The change in volume per atom of Ti2InC (P6_3/mmc) was to be brought to −2.6 %, within 0.3 %, by choice of the pressure. The runs used PBEsol in the unnamed code. Runs were possible only at the following settings: 2.5, 5, 7.5 and 10 GPa.

The search began at 10 GPa, which gave −6.0 %. After the first run at an extreme setting gave a value that was too low, the search was limited to settings on one side. The result for 7.5 GPa was −4.7 %. The last two runs, joined by a straight line, met the target near 3.5 GPa. The next run used 2.5 GPa, as near as was available, and gave −1.7 %. A straight line through the last two runs reached the target at about 4.0 GPa. The nearest setting available, 5 GPa, gave −3.3 %. The search ended without a match. The settings 2.5 GPa and 5 GPa are neighbours, and their results bracketed −2.6 %, yet both fell outside the tolerance. The nearest was 5 GPa, at −3.3 %. Linear interpolation between them placed the target at about 3.9 GPa.

All runs described above are listed below in the order in which they were made.

```
pressure (GPa)  change in volume (%)
10                              −6.0
7.5                             −4.7
2.5                             −1.7
5                               −3.3
```